**Matching a target change in volume per atom within point defects in crystals that contain cadmium**

One candidate at a time, LAK runs in VASP 6.6.1 look for a crystal among 10 point defects in crystals that contain cadmium with a change in volume per atom of -1.78 %, within 0.40 %.

The distance to the site's neighbours of every candidate is known from earlier calculations and listed below.

| candidate | crystal structure | defect | mean distance to neighbours (Å) |
|---|---|---|---|
| Mg3Zn2CdO6 | P3m1 | 16.7% N | 2.156 |
| In2CdO4 | spinel | 25% Mg | 2.131 |
| ZnCd2SeS2 | Imm2 | 25% In | 2.645 |
| Cd4Se3S | P-43m | Br-doped, cell of 32 atoms | 2.969 |
| ZnCdO2 | P3m1 | Ga-doped, cell of 36 atoms | 1.883 |
| CdO | rock salt | 25% In | 2.412 |
| CdS | zinc blende | 12.5% I | 3.006 |
| Cd3Te2Se | C222 | Ga-doped, cell of 24 atoms | 2.852 |
| Cd3SeS2 | P-3m1 | 25% Bi | 3.261 |
| CdTe | wurtzite | 25% Mn, +1.6% biaxial strain in the (0001) plane | 2.809 |

Among point defects in crystals that contain cadmium, those whose distance to the site's neighbours is larger have mostly shown a larger change in volume per atom in earlier results. The search uses this as a guide. First candidate: CdO with 25% In, with a change in volume per atom of 2.19 %. The result is too high. Next comes Ga-doped ZnCdO2, whose distance to the site's neighbours is smaller (1.883 Å). It gives -1.89 %. This is the crystal that was wanted, and the search ends.